What biaxial strain in the (0001) plane brings the mean nearest-neighbour distance of TaNbMoP3 (P3m1) to 2.493 Å? We accept anything within 0.001 Å and find it with PET-MAD-S 1.6 calculations in UPET 0.3.1. The list of possible settings is short: -1, 0, +1 and +2 %. Nothing outside that list can be run.

A first run at 0 % gives 2.500 Å.

Here the physics tells us where to go: stretching a crystal usually moves its atoms apart. Our value is too high, so we step to −1 % and get 2.493 Å.

That is within the tolerance, and the search stops after two runs.